Picking a crystal with a set minimum direct gap from crystals of space group R3m

The question is which of 14 crystals of space group R3m has a minimum direct gap of 1.42 eV, within 0.06 eV. The minimum direct gap is calculated with PBEsol in the unnamed plane-wave code, one candidate at a time. Based on earlier calculations, the candidates have the following formation energy:

```
candidate,formation energy (eV/atom)
CaInAsSe,-0.855
Cd5Se4S,-0.578
B5SbAs3P,0.031
AlGa3Sb4,-0.121
GeSnTeSe,-0.263
ScZnInO4,-2.232
Tl3AsSe3,-0.262
Si3Ge11,0.010
Zn3CdSeS3,-0.728
Mg2Zn2TeSe3,-0.793
CsKNb2O6,-2.489
CaAl4As4Se,-0.627
Zn2CdHgS4,-0.591
Y2ScInN4,-1.361
```

Earlier results for crystals of space group R3m show that those with a higher formation energy mostly have a smaller minimum direct gap, which helps guide the choice.

I began with Si3Ge11 and got a minimum direct gap of 0.33 eV. To bring the value up, Y2ScInN4 is next, as its formation energy is lower (−1.361 eV/atom). The result is 1.43 eV. This crystal matches 1.42 eV within tolerance, which ends the search.